At what share of Ga replaced by In does the longitudinal speed of sound of GaSb (zinc blende) come to 3.50 km/s, within 0.03 km/s? Calculations with PBEsol in VASP answer this. The available settings are limited to 0, 25, 50, 75 and 100 %.

The first calculation is done at 25 %. It comes out at 3.89 km/s.

Too high so far. To see which way the value moves, we make a second run at 50 %, which gives 3.75 km/s.

The last two runs, joined by a straight line, put the target at roughly 95 %. At 100 %, the closest setting to that, the result is 3.51 km/s.

This is close enough to the target, and no further runs are needed.